### Screening crystals of space group Pnnm for a target minimum optical phonon frequency

Which of these 9 crystals of space group Pnnm has a minimum optical phonon frequency of 39 cm⁻¹, within 4 cm⁻¹? I calculated the minimum optical phonon frequency one candidate at a time with PBEsol in the unnamed plane-wave code.

From earlier calculations, the mean nearest-neighbour distance of each candidate is already known:

| candidate | mean nearest-neighbour distance (Å) |
|---|---|
| OsAs2 | 2.439 |
| FeSb2 | 2.526 |
| TiMoN2 | 2.130 |
| GaSe | 2.451 |
| FeP2 | 2.214 |
| CaCl2 | 2.717 |
| NiSb2 | 2.515 |
| MgNb2S4 | 2.466 |
| FeAs2 | 2.327 |

Guide for the choice: in earlier results for crystals of space group Pnnm, those with a larger mean nearest-neighbour distance mostly have a lower minimum optical phonon frequency.

I started with FeSb2, which gives a minimum optical phonon frequency of 89 cm⁻¹.

That's too high, so next is a crystal with a larger mean nearest-neighbour distance: CaCl2, at 2.717 Å. It gives 41 cm⁻¹.

That is the one. Finished after two runs.